Here we search 12 crystals that contain vanadium for a formation energy of -1.15 eV/atom within 0.05 eV/atom. We run PBEsol calculations in Quantum ESPRESSO 7.5, one candidate after the other.

Before starting, it helps to look at what is already known. The mean nearest-neighbour distance of each candidate has been calculated before and is given below.

```
candidate        mean nearest-neighbour distance (Å)
ZrVN2 (R-3m)                                    2.13
VPd (P4/mmm)                                    2.65
HfV2WN2 (P4mm)                                  2.09
V2FeRu (P4/mmm)                                 2.50
V6SiGe (P-6m2)                                  2.55
V2NiSi6 (Immm)                                  2.38
Nb7V (I4/mmm)                                   2.79
VGaO4 (Cmcm)                                    1.75
TaNb3VN5 (R3m)                                  2.14
Ti2VC2N (I4mm)                                  2.08
Ta4NbVN6 (P-6)                                  2.06
TaVRe (Imma)                                    2.66
```

For crystals that contain vanadium, earlier results give a useful rule: the mean nearest-neighbour distance and the formation energy mostly rise together, so a larger mean nearest-neighbour distance points to a higher formation energy. We let this guide the search. We begin with V6SiGe, which gives -0.28 eV/atom. The result is above the target, so the next candidate should have a smaller mean nearest-neighbour distance. We take TaNb3VN5, whose mean nearest-neighbour distance is 2.14 Å, and get -1.16 eV/atom. So this crystal fits the target within the tolerance, and we stop here.